To find which of 9 crystals of four elements has a bulk modulus of 190 GPa within 9 GPa, candidates are calculated one at a time with PET-MAD-S 1.6 in UPET 0.3.1. The candidates and their volume per atom, as found in earlier calculations, are as follows.

```
candidate	structure	volume per atom (Å³)
TiVSiGe	Pm	14.4
Rb2LiRhBr6	P-3m1	30.0
Hg4Te2SeS	Cm	31.6
GaIn2Sb2As	C2/m	24.9
HfTiTa2N4	Pmm2	10.5
Si8GeSnC10	P1	11.0
Mg2HgTe2S	P3m1	30.6
Ta2V3CN4	I4/mmm	9.6
Zr2W3MoN6	Cm	10.8
```

Among crystals of four elements, a larger volume per atom has mostly gone with a lower bulk modulus in earlier results, and the search uses this as a guide.

The calculation for Rb2LiRhBr6, the first candidate, gives 13 GPa. The value falls short of the target. Next is TiVSiGe, which has a smaller volume per atom (14.4 Å³), and it gives 132 GPa. Too low, so Ta2V3CN4 is tried next, with a smaller volume per atom of 9.6 Å³. Its result is 276 GPa. Joining the last two results with a straight line points to a volume per atom of roughly 12.5 Å³. Of those left, Si8GeSnC10, at 11.0 Å³, is nearest. It gives 196 GPa. With this result the target is met, and the search among the crystals is complete.